## Selection of a crystal by effective hole mass from crystals that contain gallium

To identify which of 11 crystals that contain gallium reaches an effective hole mass of 2.6 mₑ, within 0.1 mₑ, the candidates are calculated in turn with r2SCAN in VASP 6.6.1. The geometries were taken from an earlier relaxation with PBE. The band gap of each candidate is known from earlier calculations and is listed below.

<table>
<tr><th>candidate</th><th>structure</th><th>band gap (eV)</th></tr>
<tr><td>YGaN2</td><td>R-3m</td><td>2.06</td></tr>
<tr><td>GaInP2</td><td>P3m1</td><td>0.96</td></tr>
<tr><td>GaTlSe2</td><td>I4/mcm</td><td>0.91</td></tr>
<tr><td>Lu2AlGaO6</td><td>C2/m</td><td>4.04</td></tr>
<tr><td>Ga6SbAsP4</td><td>Cm</td><td>0.49</td></tr>
<tr><td>AlGaInP3</td><td>P3m1</td><td>1.40</td></tr>
<tr><td>GaInTl2Se4</td><td>I-42m</td><td>1.04</td></tr>
<tr><td>Sc2GaInO6</td><td>R3</td><td>3.72</td></tr>
<tr><td>AlGa4P4N</td><td>Cm</td><td>0.75</td></tr>
<tr><td>GaAl3As4</td><td>P-43m</td><td>1.38</td></tr>
<tr><td>GaInTeS</td><td>Pm</td><td>1.31</td></tr>
</table>

Earlier results for crystals that contain gallium indicate that a larger band gap mostly comes with a larger effective hole mass, and the candidates are chosen with this in mind. For GaInTl2Se4, taken first, the effective hole mass is found to be 0.6 mₑ. Too low a value is obtained, so the search moves to a larger band gap. For Lu2AlGaO6, with 4.04 eV, the result is 2.6 mₑ. The target value of 2.6 mₑ is reached with this crystal, after two runs in total.